Using UPET with PET-MAD-S 1.6, the shear modulus is calculated for candidates from 9 crystals that contain cadmium, one at a time, until one reaches 32.12 GPa within 0.60 GPa. Earlier calculations give the following values of volume per atom for the candidates.

```
candidate,structure,volume per atom (Å³)
Zn3CdTe2Se2,P3m1,27.116
Cd2SnS3,P2_1/m,21.603
NaLaZnCd3P4,Pm,22.335
Al3Ga3Cd2,P-4m2,18.155
ZnCd3Te2S2,Cmm2,28.352
MgCd2C3N6,C2/m,12.385
HfZnCdPd,Pmmm,17.544
Zn3Cd3C2S2,Cmm2,17.542
CsCdCl3,cubic perovskite,29.021
```

Previous results show a tendency, within crystals that contain cadmium, for a larger volume per atom to go with a lower shear modulus. This informs the order in which candidates are examined. The search starts with Zn3CdTe2Se2, which gives 21.18 GPa. Since the result is below the target, Al3Ga3Cd2 is chosen next for its smaller volume per atom of 18.155 Å³. Its result is 12.83 GPa. Contrary to expectation, Al3Ga3Cd2 takes the value further from the target, which shows that the volume per atom does not determine everything. The search goes on. Since the result is below the target, MgCd2C3N6 is chosen next for its smaller volume per atom of 12.385 Å³. Its result is 31.95 GPa. With this the search is complete after three runs: this is the crystal required.